# Strain along [110] under uniaxial stress and the mean nearest-neighbour distance of Fe3Pt (Cu3Au type)

I wanted to know at which strain along [110] under uniaxial stress the mean nearest-neighbour distance of Fe3Pt (Cu3Au type) reaches 2.600 Å, within 0.001 Å. I answered this with calculations using PBEsol in Quantum ESPRESSO. The answer has to come from runs at 0, +1.5, +3 and +4.5 %, as I cannot run at any other setting.

A first calculation at +1.5 % gives 2.594 Å. This is below the target. To learn which way to go, I made a second run at +4.5 % and obtained 2.572 Å. Drawing a straight line through the last two points puts the target at about +0.7 %. At 0 %, the closest available setting, the result is 2.600 Å. The result meets the target of 2.600 Å within the tolerance, so the search ends after three runs.